### Which of the crystals of space group I4_1/a that contain oxygen has the minimum direct gap we need

My goal was to find, among 9 crystals of space group I4_1/a that contain oxygen, one whose minimum direct gap comes to 3.658 eV within 0.080 eV. I ran mBJ calculations in VASP 6.6.1 for one candidate at a time. All structures had been relaxed with r2SCAN first, and I used them as they were. For guidance I used the known mean atomic mass of each candidate, given in this table.

```
candidate  mean atomic mass (u)
SrMoO4                     41.3
SrWO4                      55.9
LuVO4                      48.3
ZrHfO4                     55.6
TiGeO4                     30.7
YVO4                       34.0
ZrGeO4                     38.0
ScVO4                      26.6
HfGeO4                     52.5
```

Among crystals of space group I4_1/a that contain oxygen, a higher mean atomic mass has mostly gone with a larger minimum direct gap in earlier results. I let that steer which candidate to try. I began with SrWO4 and found a minimum direct gap of 5.495 eV. Too high. Next I took ZrGeO4, whose mean atomic mass is lower (38.0 u), and got 5.430 eV. That was too high. I tried ScVO4 next, with a mean atomic mass of 26.6 u, which is lower, and found 3.297 eV. Following a straight line through the last two results, the target lies at a mean atomic mass of about 28.5 u. The nearest crystal left is TiGeO4 (30.7 u), and its result was 3.659 eV. So this one fits, and I did not need to look further.